## Finding the share of Si replaced by Ge that gives SiC (zinc blende) a chosen mean nearest-neighbour distance

Calculations with PET-OMAD-S in UPET 0.3.1 are used to find out at which share of Si replaced by Ge the mean nearest-neighbour distance of SiC (zinc blende) equals 1.885 Å, within 0.004 Å. Only the following settings are available for runs: 0, 25, 50, 75 and 100 %.

We begin at 100 % and obtain 1.976 Å. The result at the extreme setting exceeds the target, which leaves settings on a single side. Of these, 50 % is the next to run, and it returns 1.915 Å. From a straight line through the last two points we estimate 25 %. The closest setting available is 25 %, giving 1.901 Å. We moved in the right direction, but not far enough. The next run, at 0 %, gives 1.887 Å. We have reached the target of 1.885 Å within the tolerance, which ends the search.